Identifying, among crystals of three elements, a crystal with the required volume per atom

There are 12 crystals of three elements to choose from, and the aim is a volume per atom of 25.7 Å³, within 0.6 Å³. Each candidate's volume per atom is computed separately at the rev-vdW-DF2 level in VASP. The candidates, together with their mean atomic mass, already known, are set out below.

```
candidate  structure  mean atomic mass (u)
Mo3SnTe8       P-6m2                 118.9
SiSn6C3          R3m                  77.6
MgB2H8         P-3m1                   4.9
Sn2SeS        P2_1/m                  87.1
W2Te3S            Cm                 130.4
MgGeTe3           Pm                  95.9
Sn4Se7S         P3m1                  88.3
ScBN2            R32                  20.9
AlBP2          P-62m                  24.9
MoTeSe            Cm                 100.8
InCuSb          I4mm                 100.0
Al2In3P5       I-4m2                  55.3
```

For crystals of three elements, previous results indicate that the volume per atom tends to be larger when the mean atomic mass is higher. This tendency informs which candidate is tried. The first candidate is MgGeTe3, whose volume per atom comes out at 30.0 Å³. The next candidate, SiSn6C3, has a lower mean atomic mass, namely 77.6 u, since the last result was too high. Its value is 20.7 Å³. A linear estimate places the target at a mean atomic mass of about 87.4 u, and the remaining candidate nearest to it is Sn2SeS, whose mean atomic mass is 87.1 u. Its result is 26.0 Å³. This crystal therefore meets the requirement, and the search is complete.